## On the pressure required for a given density of Sr2ZrNbO6 (P4/mmm)

The task is to find the pressure at which the density of Sr2ZrNbO6 (P4/mmm) reaches 5.612 g/cm³, within 0.020 g/cm³. This is answered by calculations with r2SCAN in VASP. The settings for which runs can be made are limited to 0, 4, 8 and 16 GPa. Values between or beyond these cannot be calculated.

At 0 GPa, the first calculation yields 5.503 g/cm³. The current value is too low. It is known that pressure raises the density, so the search continues with 4 GPa, which yields 5.625 g/cm³. This is within the tolerance, and the search ends here.